Question: at which strain along [110] under uniaxial stress does the volume per atom of WMoN (I4_1md) reach 11.80 Å³, within 0.01 Å³? Calculations with PBEsol in Quantum ESPRESSO 7.5 answer it. Only the settings -2, -1, 0, +1 and +2 % are available for runs.

The first run, at 0 %, gives 11.84 Å³. The result so far is too high. As stretching a crystal usually gives it more volume, the search moves to -2 %, which yields 11.76 Å³. A linear estimate from the last two runs gives about -1.0 %. The next run uses the nearest setting, -1 %, and gives 11.80 Å³. This lies within the tolerance of the target, so no further run is needed. Total: three runs.